Using PBEsol in CP2K 2026.2, we seek the pressure for which the density of TaNbO5 (I4mm) comes to 4.490 g/cm³, allowing a tolerance of 0.010 g/cm³. Only the settings 0, 2, 4, 6 and 8 GPa were available for the calculations, and any answer must be drawn from them.

A first calculation at 2 GPa gives 4.551 g/cm³.

The value so far was too high. Because pressure raises the density, the next run used 0 GPa, which gave 4.489 g/cm³.

This meets the target of 4.490 g/cm³ within the tolerance, and the search stops.